# Screening crystals of four elements by their maximum zone-centre phonon frequency without LO shift

Out of 14 crystals of four elements, we look for a crystal whose maximum zone-centre phonon frequency without LO shift comes to 265 cm⁻¹, allowing 20 cm⁻¹. Its maximum zone-centre phonon frequency without LO shift is computed candidate by candidate with MACE-MPA-0 in MACE. From earlier calculations, we know the mean nearest-neighbour distance of each candidate. The values are collected in the table below.

```
candidate    structure  mean nearest-neighbour distance (Å)
Ca2ScTaO6        Fm-3m                               2.1637
Ce2CdPt2Pb          Cm                               2.8515
LaHf2AgO6       P4/mmm                               2.2125
TaWMoC3           P3m1                               2.1471
CsLiTa2O6          R3m                               2.0309
LaTiBi2O6         P3m1                               2.2453
Ca2Hf3PbO9      P4/mmm                               2.2165
CoPd6PtSi8          Pm                               2.4088
ZrSi6Ge3C4         R3m                               2.0746
ZrNbGe2O6         Amm2                               1.9570
Hf4Zn3SnO12       Im-3                               2.1141
K2TaBiO6         Fm-3m                               2.2053
YSc2Al2As5         R3m                               2.6998
LiTlSnSb2        P-4m2                               3.0044
```

Earlier results for crystals of four elements show that those with a larger mean nearest-neighbour distance mostly have a lower maximum zone-centre phonon frequency without LO shift. This trend guides the choice of which candidate to try next.

1. Our first calculation is for Hf4Zn3SnO12, and it returns a maximum zone-centre phonon frequency without LO shift of 718 cm⁻¹.
2. Because the last value is too high, the next candidate should have a larger mean nearest-neighbour distance. Ce2CdPt2Pb, at 2.8515 Å, is chosen and yields 128 cm⁻¹.
3. From the last two points, a straight line reaches the target at a mean nearest-neighbour distance of about 2.6803 Å. We therefore calculate YSc2Al2As5, whose mean nearest-neighbour distance of 2.6998 Å is closest, and obtain 248 cm⁻¹.

With that, the search is over, since this crystal matches the target within the tolerance after three runs.